Screening crystals of space group P-3m1 for a target formation energy

We have 12 crystals of space group P-3m1 and want the one with a formation energy of −3.10 eV/atom, allowing 0.05 eV/atom. The formation energy is calculated with PBE+U in VASP for one candidate at a time.

We start from the volume per atom of each candidate, which earlier calculations provide. The values are collected below.

```
candidate	volume per atom (Å³)
Rb2V2Sb2O7	21.12
V2In2Tl2O7	19.00
Ba3Nb2CrO9	13.79
Eu3Tl4Si6	26.00
Cs2V2Sb2O7	22.52
K2V2Sb2O7	20.20
Rb3HoV2O8	18.26
VTlMo2O8	18.40
Na6Ti2MnF18	14.07
Na3V3O8	13.45
Rb3NaNi2F8	18.26
Ba5V5O14	15.14
```

For crystals of space group P-3m1, a larger volume per atom mostly goes with a higher formation energy, according to earlier results. This helps us decide which candidate to try.

1. Our first run is for Eu3Tl4Si6, which gives 0.01 eV/atom.
2. The value is too high, so we choose Ba3Nb2CrO9, which has a smaller volume per atom of 13.79 Å³. The calculation gives −3.13 eV/atom.

That meets the target of −3.10 eV/atom within the tolerance, so this is the crystal we wanted.